The aim is to find, among 8 crystals of three elements, one whose minimum direct gap equals 0.56 eV within 0.10 eV. Candidates are calculated one at a time with WC, using SIESTA. Earlier calculations give the formation energy for every candidate, as listed in the following table.

<table>
<tr><th>candidate</th><th>structure</th><th>formation energy (eV/atom)</th></tr>
<tr><td>LiZnP</td><td>half-Heusler</td><td>-0.50</td></tr>
<tr><td>ZnGeO2</td><td>Pmc2_1</td><td>-1.38</td></tr>
<tr><td>SrHfO3</td><td>I4/mcm</td><td>-3.58</td></tr>
<tr><td>Pb4TeSe3</td><td>Cmmm</td><td>-0.56</td></tr>
<tr><td>LiSbSe2</td><td>R-3m</td><td>-0.70</td></tr>
<tr><td>Ge2SnN4</td><td>R3m</td><td>-0.11</td></tr>
<tr><td>Mg5Cd3S8</td><td>P222</td><td>-1.21</td></tr>
<tr><td>MgSiO3</td><td>R32</td><td>-2.74</td></tr>
</table>

The choice of candidates follows a trend from earlier results for crystals of three elements: a higher formation energy mostly comes with a smaller minimum direct gap.

The first candidate is MgSiO3, with a calculated minimum direct gap of 5.09 eV.

To lower the result, we select Ge2SnN4, with a higher formation energy of -0.11 eV/atom. Its value is 0.62 eV.

This crystal is therefore the one sought, found after two runs.